# Dependence of the minimum direct gap of KSbS2 (C2/c) on biaxial strain in the (001) plane

For KSbS2 (C2/c), the aim is a minimum direct gap of 1.516 eV within 0.008 eV, reached by varying the biaxial strain in the (001) plane. The runs use PBEsol+D3(BJ) in Quantum ESPRESSO. Before these calculations, the structures had been relaxed using PBEsol. Calculations are available only at the settings -2, -1, 0, +1 and +2 %.

The search begins at +2 %, where the result is 1.531 eV.

The value from the first run, made at the end of the available range, is too high. The search accordingly moves to the settings that remain on one side, beginning with +1 %, which gives 1.492 eV.

The search ends without a setting that satisfies the tolerance. The results for +1 % and +2 %, adjacent among the available settings, bracket the target of 1.516 eV without falling within the tolerance of it. The closest result is 1.531 eV, obtained with +2 %. A straight line between the two results meets the target near +1.6 %.